Which of 9 crystals of space group P4/mmm has a transverse speed of sound of 2.43 km/s, within 0.07 km/s? The transverse speed of sound is calculated for one candidate at a time with r2SCAN in the unnamed plane-wave code. The table below gives the known mean atomic mass for every candidate.

| candidate | mean atomic mass (u) |
|---|---|
| In2TeSe | 109 |
| SrCaS2 | 48 |
| AlCo2W | 82 |
| AgRh3 | 104 |
| MgZr2As3Cl | 67 |
| AgRu3 | 103 |
| TaNbW2 | 160 |
| HfTiPC | 67 |
| BaCaSn2O6 | 51 |

For crystals of space group P4/mmm, previous results indicate that the transverse speed of sound is mostly lower where the mean atomic mass is higher. The choice of candidates is guided accordingly. The search starts with MgZr2As3Cl, and the result is 3.12 km/s. Being too high, the last result points to a higher mean atomic mass. AgRu3, with 103 u, is calculated next and gives 3.00 km/s. Since the value exceeds the target, the next candidate has a higher mean atomic mass. This is In2TeSe (109 u), which yields 1.90 km/s. Since the value falls short of the target, the next candidate has a lower mean atomic mass. This is AgRh3 (104 u), which yields 2.85 km/s. The search is concluded without success. On the evidence so far, and following the rule that directed the search, a mean atomic mass between 104 u and 109 u would be required. No candidate yet untried lies in that interval. The result nearest to it was 2.85 km/s, obtained for AgRh3.